This part looks for the strain along the line at right angles to a shortest lattice vector under uniaxial stress that gives As2Se3 (single layer) a film height of 5.752 Å, within 0.006 Å. All runs use PBE in GPAW 26.7.0. We can only run the calculation at -1.2, 0, +1.2 and +2.4 %.

The first run, at 0 %, gives 5.794 Å.

We are above the target but do not yet know which way to go, so we also run at +1.2 %. That gives 5.753 Å. This meets the target of 5.752 Å within the tolerance, so no further runs are needed.